The task is to identify which of 10 crystals with the wurtzite structure reaches a minimum direct gap of 1.083 eV within 0.070 eV. Calculations with PBEsol in CP2K treat one candidate at a time. Earlier calculations provide the mean nearest-neighbour distance for all candidates. These values are collected below.

```
candidate  mean nearest-neighbour distance (Å)
BAs                                     2.0744
CdS                                     2.5336
AlSb                                    2.6929
InP                                     2.5552
AlAs                                    2.4762
ZnSe                                    2.4539
GaP                                     2.3623
GaAs                                    2.4681
AlP                                     2.3791
BN                                      1.5642
```

For crystals with the wurtzite structure, earlier results indicate that the mean nearest-neighbour distance and the minimum direct gap mostly move in opposite directions: a larger mean nearest-neighbour distance tends to accompany a smaller value of minimum direct gap. The choice of candidates follows this.

1. First, GaAs is calculated, giving a minimum direct gap of 0.185 eV.
2. The result lies below the target. The search therefore moves to GaP, whose mean nearest-neighbour distance is smaller at 2.3623 Å, and obtains 1.228 eV.
3. The last two results, joined by a straight line, point to a mean nearest-neighbour distance of about 2.3770 Å. AlP, with 2.3791 Å, is the closest remaining candidate and gives 2.313 eV.
4. With AlP, the result moved away from the target. The mean nearest-neighbour distance is therefore not all that counts, and further candidates are needed. To bring the value down, the next candidate is ZnSe, with a larger mean nearest-neighbour distance of 2.4539 Å. Its result is 1.116 eV.

This is the crystal that was looked for, and the search ends.